We wish to know the thickness of a film with (10-10) faces at which the band gap of Cs2ZrF6 (P-3m1) comes to 6.840 eV, give or take 0.007 eV. Calculations with LDA, carried out in Quantum ESPRESSO, will settle the question. The calculations can be carried out only at the following settings: 5.4, 10.7, 16.1 and 21.4 Å.

A first calculation at 21.4 Å yields 6.862 eV.

The opening run, at an extreme setting, gave too high a value. That leaves settings on a single side. Next is 16.1 Å, with a result of 6.844 eV. The value is now close enough to 6.840 eV, and no further runs are needed.